Which of 10 single layers has an effective hole mass of 0.46 mₑ, within a tolerance of 0.05 mₑ? To answer this, the effective hole mass of individual candidates is calculated in turn with PBE in VASP 6.6.1. Earlier calculations provide the band gap for every candidate. These values are collected below.

| candidate | band gap (eV) |
|---|---|
| Ga2NCl | 2.146 |
| Sc3BiTe4Se2 | 0.736 |
| Ge6SnPbSe5S3 | 1.033 |
| ZrPtSe3S | 0.558 |
| PbBr2 | 2.748 |
| Pd2Pt2Te3Se4S | 1.313 |
| Hf2TiSnS8 | 0.699 |
| Al2NCl | 2.487 |
| YInSe2Cl2 | 2.436 |
| LaBiSeSO | 0.917 |

Earlier results for single layers show that those with a larger band gap mostly also have a larger effective hole mass. This tendency guides the choice of candidates here.

For Pd2Pt2Te3Se4S, the first crystal considered, the effective hole mass comes out as 1.48 mₑ. Since the result exceeds the target, the next candidate is chosen with a smaller band gap. This is ZrPtSe3S, with a band gap of 0.558 eV, and its calculation yields 0.34 mₑ. Drawing a straight line through the two most recent results, the target corresponds to a band gap of roughly 0.637 eV. Among the candidates left, Hf2TiSnS8, with 0.699 eV, lies closest, and its calculation gives 0.35 mₑ. Since the result falls short of the target, the next candidate is chosen with a larger band gap. This is Sc3BiTe4Se2, with a band gap of 0.736 eV, and its calculation yields 0.45 mₑ. The deviation from the target lies within the tolerance. This crystal is accordingly the one sought, found after four runs.